For PdIrGe (P4/nmm), the thickness of a film with (100) faces was sought at which the density of states near the Fermi level equals 0.622 states/eV per atom, within 0.010 states/eV per atom. The answer was obtained from PBE calculations in Quantum ESPRESSO. The answer has to be looked for among 3.9, 5.8, 7.8 and 9.7 Å, since runs are possible at these settings only.

The search was started at 3.9 Å, where 0.916 states/eV per atom was obtained. Since the first run already used an extreme setting and its value came out too high, the search could only continue in one direction. The next run was made at 7.8 Å, which gave 0.688 states/eV per atom. The step brought the value closer, but not close enough, so 9.7 Å was tried next, further in the same direction. It gave 0.619 states/eV per atom. This agrees with the target of 0.622 states/eV per atom within the tolerance. In total, three runs were made.

Below, each of the runs is listed in the order in which it was done.

```
thickness (Å)  DOS within 0.2 eV of the Fermi level (states/eV per atom)
3.9                                                                0.916
7.8                                                                0.688
9.7                                                                0.619
```